We search 14 crystals that contain titanium for a formation energy of -0.9500 eV/atom, within 0.1000 eV/atom, calculating one candidate at a time with PBE in CP2K.

The candidates and their mean nearest-neighbour distances, as found in earlier calculations, are these:

| candidate | mean nearest-neighbour distance (Å) |
|---|---|
| TiPdGe2 (Pmn2_1) | 2.6118 |
| Sr2TiPbO6 (P4/mmm) | 2.1721 |
| Cs2TiWBr6 (P-3m1) | 2.8736 |
| Ca3Ti2SnO9 (Amm2) | 1.9939 |
| TiAl3 (Pmm2) | 2.7905 |
| TiSnO4 (F-43m) | 1.8325 |
| TiNbGe4 (F222) | 2.6634 |
| HfTiSiGe (Pmm2) | 2.6414 |
| TiTaSiGe (Pm) | 2.5485 |
| BaTiS3 (R3m) | 2.5149 |
| ZrHfTi2O8 (P2) | 1.9620 |
| Ti2CoCu (Pm) | 2.5598 |
| TiNb2MoS8 (Pm) | 2.4147 |
| TiNbSi2 (Pmmm) | 2.6058 |

Previous work on crystals that contain titanium shows that their mean nearest-neighbour distances and formation energies mostly increase together, which guides the selection.

Starting with TiPdGe2, we obtain a formation energy of -0.3692 eV/atom.

Too high. The next candidate should have a smaller mean nearest-neighbour distance, so we take TiNb2MoS8 (2.4147 Å). Its result is -0.8852 eV/atom.

The search stops here, since this crystal meets the requirement. It took two runs.